### Target density for Bi2SbSe3 (P3m1): search over biaxial strain in the (0001) plane

At which biaxial strain in the (0001) plane does the density of Bi2SbSe3 (P3m1) come to 7.52 g/cm³, within 0.01 g/cm³? Calculations with PBE+D3(BJ) in VASP are used to answer this. Calculations are available only at the following settings: -1, 0, +1 and +2 %.

A first calculation at 0 % gives 7.59 g/cm³. It is known that stretching a crystal usually lowers its density. As the value was too high, the search moved to +1 %, and the result was 7.52 g/cm³. The deviation from the target is within the tolerance. The search therefore ends.